Among 8 point defects in crystals that contain oxygen, we look for one whose change in volume per atom comes to 2.0 %, allowing 0.2 %. The change in volume per atom is obtained with PBEsol in VASP 6.6.1, candidate by candidate. Each candidate has a distance to the site's neighbours known from earlier calculations. These values appear in the following table.

| candidate | crystal structure | defect | mean distance to neighbours (Å) |
|---|---|---|---|
| MgZn2O3 | P3m1 | Fe-doped, cell of 36 atoms | 1.959 |
| SnSO | P2_13 | Zr-doped, cell of 24 atoms | 2.070 |
| MgScGaO4 | R3m | Li-doped, cell of 28 atoms | 1.983 |
| WO3 | P4/ncc | 8.33% N | 1.806 |
| Ga2InCuO4 | P-6m2 | Hg-doped, cell of 32 atoms | 2.234 |
| YTaO4 | P2/c | H-doped, cell of 24 atoms | 1.891 |
| SnO2 | rutile | 12.5% Ge | 2.540 |
| Li4ZrO4 | Cmcm | 12.5% N | 2.097 |

Previous results for point defects in crystals that contain oxygen indicate that a larger distance to the site's neighbours mostly comes with a larger change in volume per atom. Candidates are chosen with this in mind. A first calculation, for Zr-doped SnSO, yields a change in volume per atom of -0.1 %. Since the value falls short of the target, the search moves to Li4ZrO4 with 12.5% N, whose distance to the site's neighbours of 2.097 Å is larger. Its result is 2.0 %. Here the target of 2.0 % is met, and the crystal in question has been found after two runs.